**Finding the strain along [1-100] under uniaxial stress that gives ZnO (wurtzite) a desired transverse strain**

Suppose we need the transverse strain of ZnO (wurtzite) to be -0.33 %, within 0.07 %. Calculations with r2SCAN+D3(BJ)-ATM in the unnamed plane-wave code tell us which strain along [1-100] under uniaxial stress achieves this. Calculations are available only at the following settings: -2, -1, +1 and +2 %.

A first calculation at -1 % yields 0.38 %. With the result too high, we can rely on a simple physical fact: a crystal that is stretched in one direction usually shrinks across it. The setting that this suggests next is +1 %, and it gives -0.36 %.

This is close enough to -0.33 % to end the search, which took two runs in total. If exactly -0.33 % is wanted, interpolation between the runs suggests about +0.92 %.